## Finding the pressure that gives TiVO4 (I-4m2) a wanted density

Here we search for the pressure that gives TiVO4 (I-4m2) a density of 4.27 g/cm³, within 0.02 g/cm³, using PBE in CP2K. Only the settings 0, 4, 8, 12 and 16 GPa are available for runs.

Start with 0 GPa: the result is 3.97 g/cm³.

The value is too low. Since pressure raises the density, the next setting to try is 8 GPa, which gives 4.17 g/cm³.

A straight line through the last two runs reaches the target at about 12.0 GPa. The nearest available setting is 12 GPa, which gives 4.27 g/cm³.

This meets the target within the tolerance, and the search ends.